For NiAgAsCl (R3m), the pressure was sought at which the volume per atom equalled 15.552 Å³ to within 0.100 Å³. The volume per atom was calculated with PET-OMAD-S using UPET. Runs were possible only at the following settings: 0, 5, 10 and 20 GPa.

The search began at 5 GPa, where the result was 16.250 Å³. The current value was too high, and because pressure lowers the volume per atom, the search turned to the side this implied. At 20 GPa the result was 14.385 Å³. A linear estimate from the last two runs placed the target near 10.6 GPa. The run was made at the closest available setting, 10 GPa, and gave 15.490 Å³. The value was within the tolerance, so the search concluded after three runs.